**Finding the biaxial strain in the (100) plane at which WMoSeS3 (Cm) reaches a target mean nearest-neighbour distance**

The task is set for WMoSeS3 (Cm). At which biaxial strain in the (100) plane does its mean nearest-neighbour distance come to 2.427 Å, within 0.002 Å? Calculations with PBE+D3(BJ) in VASP 6.6.1 are used to answer this. Runs are possible only at -3, -1.5, 0, +1.5 and +3 %.

The starting point is 0 %. There, 2.423 Å is found. The present value is too low. The side to search is set by a known relation: stretching a crystal usually moves its atoms apart. Accordingly +1.5 % is used. It yields 2.433 Å. The target of 2.427 Å is bracketed by 0 % and +1.5 %. These settings are neighbours, so nothing lies between them. Neither result is within the tolerance. 0 % gives the closest value, 2.423 Å. The estimate from a straight line between the two is about +0.6 %.